The task was to find the biaxial strain in the (110) plane that brought the phonon-limited hole mobility at 300 K normal to the strained plane of CdS (zinc blende) to 85.8 cm²/(V s), within 3.0 cm²/(V s). Each run was a PBEsol calculation done in Quantum ESPRESSO. Mobilities combine HSE06 bands (VASP) with GGA electron–phonon couplings (Quantum ESPRESSO). We could only run calculations at 0, +0.75, +1.5 and +2.25 %, so we limited the search to these settings.

At 0 %, the first calculation gave 30.2 cm²/(V s). We had started at one end of the range, and the result there was already too low. Because no setting lay further out on that side, the search could only continue in the other direction. The next run used +0.75 % and returned 56.1 cm²/(V s). The last two runs defined a straight line, which met the target at about +1.61 %. We chose +1.5 % as the nearest setting, and it gave 78.1 cm²/(V s).

The direction was right and the step too small. A run further on, at +2.25 %, gave 86.2 cm²/(V s). This met the target of 85.8 cm²/(V s) within the tolerance, so we stopped. Between the runs, an interpolation gave about +2.213 % as the setting for exactly 85.8 cm²/(V s).

The following table summarizes each run described above, from the first to the last.

| strain (%) | phonon-limited hole mobility at 300 K normal to the strained plane (cm²/(V s)) |
|---|---|
| 0 | 30.2 |
| 0.75 | 56.1 |
| 1.5 | 78.1 |
| 2.25 | 86.2 |